### Adjusting pressure to bring ZrRuBi (P-62m) to a target lattice parameter a

I want the pressure at which ZrRuBi (P-62m) has a lattice parameter a of 6.928 Å, to within 0.005 Å. The runs are PET-OMat-S calculations in UPET. Runs are possible at 0, 2, 4, 6 and 8 GPa only, so I have to work with those points.

At 0 GPa the first run gives 6.981 Å.
The last result is too high, and pressure usually shortens the lattice parameters. I therefore chose 2 GPa as the next setting. Result: 6.953 Å.
Drawing a straight line through the last two results, I expect the target near 3.8 GPa. I run the closest setting, 4 GPa, and get 6.926 Å.
This is close enough to 6.928 Å, and the search ends.